### Searching crystals with the antifluorite structure for a desired minimum optical phonon frequency

Our target is a minimum optical phonon frequency of 239.1 cm⁻¹, within 10.0 cm⁻¹, among 9 crystals with the antifluorite structure. Candidates are calculated one at a time with PBE in Quantum ESPRESSO 7.5. Below, the candidates are listed together with their known mean atomic mass.

| candidate | mean atomic mass (u) |
|---|---|
| Ir2P | 138.5 |
| Li2S | 15.3 |
| Li2O | 10.0 |
| Rb2S | 67.7 |
| Ba2Si | 100.9 |
| Ga2Pt | 111.5 |
| Li2Se | 31.0 |
| Rh2P | 78.9 |
| Li2Te | 47.2 |

Earlier results for crystals with the antifluorite structure show that those with a higher mean atomic mass mostly have a lower minimum optical phonon frequency, and we use this to guide the choice among them. For Ga2Pt, the first candidate, we obtain 153.2 cm⁻¹. The result falls short of the target, which points to a lower mean atomic mass. We therefore take Rh2P (78.9 u) and obtain 241.5 cm⁻¹. This is within the tolerance of the target value, so this crystal is the one we were looking for, found after two runs.